**Setting the volume per atom of Zr3HfO8 (P-4m2) by biaxial strain in the (100) plane**

This search finds the biaxial strain in the (100) plane that gives Zr3HfO8 (P-4m2) a volume per atom of 11.57 Å³, within 0.02 Å³. Each run is a PBE calculation in VASP. Only the settings 0, +0.75, +1.5 and +2.25 % can be computed.

The first run, at 0 %, gives 11.47 Å³.
The current value is too low, and stretching a crystal usually gives it more volume. This points to +0.75 % as the next setting. It gives 11.57 Å³.
The value falls within the tolerance, and no further runs are needed.